## Tuning the density of HfNbO4 (P-4m2) by biaxial strain in the (001) plane

The aim is to find the biaxial strain in the (001) plane that gives HfNbO4 (P-4m2) a density of 8.190 g/cm³, to within 0.030 g/cm³. Runs with PBE in VASP 6.6.1 settle the question. Runs are available only at the following settings: -2, -1, 0, +1 and +2 %.

Starting at 0 %, the calculation gives 8.451 g/cm³.

The value so far is too high. Since stretching a crystal usually lowers its density, the next setting to try is +2 %, and it gives 8.193 g/cm³. That is within the tolerance, so the search ends here.